For CdTe (wurtzite), we look for the biaxial strain in the (0001) plane at which the density equals 5.775 g/cm³ within a tolerance of 0.007 g/cm³. The answer is found by running SevenNet-l3i5+D3(BJ) calculations in SevenNet 0.13.0 at several settings. Because runs are possible only at -0.8, 0, +0.8 and +1.6 %, any setting outside this list lies beyond what the data set can address.

The search begins at 0 %, where the result is 5.720 g/cm³.

The result up to here was too low. Given that stretching a crystal usually lowers its density, the appropriate next setting was −0.8 %, and it gave 5.772 g/cm³. With this the search was complete, since the result is within the tolerance.